### Candidates from sheets that contain tellurium with a prescribed electron affinity

Which of 9 sheets that contain tellurium has an electron affinity of 4.271 eV within 0.050 eV? To answer this, candidates were calculated one after another using PW91 as implemented in GPAW. Prior to these calculations, the geometries were optimised with PBE.

Each candidate's band gap is already known from earlier calculations, and the values are tabulated as follows.

```
candidate	band gap (eV)
Ga2BiSbTe6	0.63
InBiTe2Se	0.43
SnSb2Te4	0.63
Ge4TeSe3	1.03
SnBiSbTe4	0.69
GeTe	0.94
GaInTe2	1.27
BiSbTe2Se	0.70
Bi3SbTe6	0.81
```

Earlier results for sheets that contain tellurium show that those with a larger band gap mostly have a smaller electron affinity, and this trend was used to guide the choice of candidates.

The first candidate is BiSbTe2Se, for which the electron affinity comes out at 4.575 eV.

The value lies above the target. The next candidate, Bi3SbTe6, has a larger band gap of 0.81 eV and yields 4.561 eV.

This is too high, so a crystal with a larger band gap was chosen next: GeTe, with a band gap of 0.94 eV. It gives 3.364 eV.

The search ended without success. Judging from the values already computed and from the rule by which candidates were chosen, a suitable crystal would have its band gap in the range 0.81 eV to 0.94 eV. No remaining candidate meets this condition. Of those calculated, Bi3SbTe6 came closest, at 4.561 eV.